Calculations with PET-OMAD-S in UPET 0.3.1 are run on one candidate at a time to find which of 11 crystals that contain rhenium has a Debye temperature of 253 K, within 10 K. The candidates are listed below with their mean atomic mass, which is already known.

```
candidate,mean atomic mass (u)
ReWO6 (P4/mmm),58.3
Ta2ReMoP4 (Pmm2),96.0
ReTeS (F-43m),115.3
Re3MoO12 (Im-3m),52.9
VAlRe2 (F-43m),112.6
TiTaRe2 (Pmmm),150.3
ReMoO6 (P4mm),47.3
Ti4FeRe3 (Im-3m),100.7
ReMoO6 (P6/mmm),47.3
TiVRe (Imma),95.0
ZrHfV2Re2 (Imm2),124.0
```

For crystals that contain rhenium, earlier data link a higher mean atomic mass to a lower Debye temperature in most cases, and this steers the selection.

First comes Ti4FeRe3. Its Debye temperature is 350 K. The last result is too high, so a crystal with a higher mean atomic mass comes next: ZrHfV2Re2, at 124.0 u. It gives 251 K. That matches the target of 253 K within the tolerance, so this is the crystal looked for, found after two runs.